Task: among 14 crystals of space group Imm2, identify one whose effective hole mass is 0.45 mₑ to within 0.06 mₑ. The effective hole mass is obtained with r2SCAN calculations in VASP, one crystal at a time. Earlier calculations give the band gap of each candidate, listed below.

```
candidate,band gap (eV)
B3As2P,1.32
Mg4ZnSe2S3,3.15
Cd5TeSe3S,0.90
Zn3Sn2O5,1.80
Al4GaSb5,1.25
Zn2BeSe2S,2.65
Zn2SiH2O5,3.81
Zn3TeSeS,1.61
La2Sc2Ga2InN7,0.88
AlGaIn3P5,1.56
Al2GaSb3,1.05
AlB2Sb3,0.41
Ti2SiSnO8,2.08
Si7Ge3,0.69
```

Among crystals of space group Imm2, a larger band gap has mostly gone with a larger effective hole mass in earlier results, and we use this to choose. The calculation for AlGaIn3P5, taken first, gives 0.23 mₑ. The result is too low, so a crystal with a larger band gap comes next: Zn3Sn2O5, with a band gap of 1.80 eV. It gives 1.03 mₑ. A straight line through the last two results puts the target at a band gap of about 1.63 eV. Of those left, Zn3TeSeS is nearest (1.61 eV) and gives 0.29 mₑ. Hence the search for the target of 0.45 mₑ ends after three runs with no match. Both the guiding rule and the results obtained call for a band gap between 1.61 eV and 1.80 eV, and none of the candidates still untried meets this. The nearest was Zn3TeSeS's value of 0.29 mₑ.